For Pd (fcc), we seek the share of Pd replaced by Co that yields a volume per atom of 12.27 Å³ to within 0.20 Å³, by means of PBE calculations in Quantum ESPRESSO. No settings other than 0, 25, 50, 75 and 100 % were included in the calculations.

Starting at 25 %, we obtain 14.48 Å³.

This exceeds the target, and a single run does not indicate the direction of change, so a second run is performed at 75 %, giving 12.21 Å³.

Agreement with 12.27 Å³ is thus achieved within the tolerance, concluding the search after two runs.

Interpolating between the calculated points, the target of 12.27 Å³ itself would be attained at about 73.7 %.